Locating the biaxial strain in the (110) plane that yields a desired strain normal to the plane for TiCu (P4/nmm)

The aim is a strain normal to the plane of −3.235 % (tolerance 0.300 %) for TiCu (P4/nmm), to be reached by varying the biaxial strain in the (110) plane. Calculations use SevenNet-l3i5 in SevenNet. Runs can be carried out only at -3, -1.5, +1.5 and +3 %, with no intermediate settings.

A first calculation at −3 % returns 2.958 %. −1.5 % is chosen next because the value is too high and a crystal that is stretched in a plane usually gets thinner across it. This run gives 1.518 %. The last two results, joined by a straight line, meet the target at roughly +3.5 %. At +3 %, the nearest setting, the calculation yields −3.042 %. This value falls inside the tolerance, which concludes the search.